Using PBEsol in Quantum ESPRESSO, I searched for the strain along [010] under uniaxial stress that brings the mean nearest-neighbour distance of In2CuSn2 (C2/c) to 2.710 Å, within 0.001 Å. Runs can be done at -4.5, -3, -1.5 and 0 % and at no other setting.

At 0 %, the first run gave 2.724 Å. The current value is too high. Stretching a crystal usually moves its atoms apart, so I chose -3 % as the next setting. It gave 2.710 Å. Since this lies within the tolerance, no further runs were needed. The search took two runs in total.